## Screening crystals that contain aluminium for a set formation energy

The task: find, among 11 crystals that contain aluminium, a crystal whose formation energy comes within 0.06 eV/atom of -3.35 eV/atom. ABINIT 10.8.3 computes one candidate after the other with PBEsol.

Each candidate's volume per atom comes from earlier calculations and appears in the table below.

| candidate | volume per atom (Å³) |
|---|---|
| AlRu2Mo (Heusler) | 13.9 |
| InAlN2 (Pmn2_1) | 12.7 |
| Al3GaIn2As3P3 (Cm) | 23.2 |
| BaAlGe (P-6m2) | 27.6 |
| AlGaCu2O4 (P2/m) | 10.4 |
| Sc2AlInN4 (C2/m) | 10.8 |
| Al4Sb2AsP (P3m1) | 25.3 |
| Al3AsPN (P3m1) | 17.5 |
| YScAl2O6 (Imm2) | 9.7 |
| AlGaPN (Pmc2_1) | 15.0 |
| InAlN2 (P3m1) | 12.9 |

Earlier results for crystals that contain aluminium show that those with a larger volume per atom mostly have a higher formation energy as well. This trend guides the choice of candidates.

The search starts with BaAlGe. Its formation energy is -0.50 eV/atom.

Too high. We turn to AlGaCu2O4, whose volume per atom is smaller at 10.4 Å³, and obtain -1.74 eV/atom.

To bring the value down, we try YScAl2O6, with a volume per atom of 9.7 Å³, which is smaller. It returns -3.35 eV/atom.

With that, the search finds its crystal and ends.